Using rev-vdW-DF2 in VASP, we look for the strain along [11-20] under uniaxial stress that brings the density of InPO3 (R3m) to 5.419 g/cm³, within 0.004 g/cm³. The set of possible runs is fixed: -1.5, -0.75, 0, +0.75 and +1.5 %.

The first run, at 0 %, gives 5.399 g/cm³. As stretching a crystal usually lowers its density, and the result so far is too low, -1.5 % is tried next. It yields 5.440 g/cm³.

A straight line through the last two runs reaches the target at about -0.73 %. The nearest available setting is -0.75 %, which gives 5.420 g/cm³. The target is reached at -0.75 %, with a value of 5.420 g/cm³. The search took three runs.

The table below lists every run described above, in the order they were carried out.

| strain (%) | density (g/cm³) |
|---|---|
| 0 | 5.399 |
| -1.5 | 5.440 |
| -0.75 | 5.420 |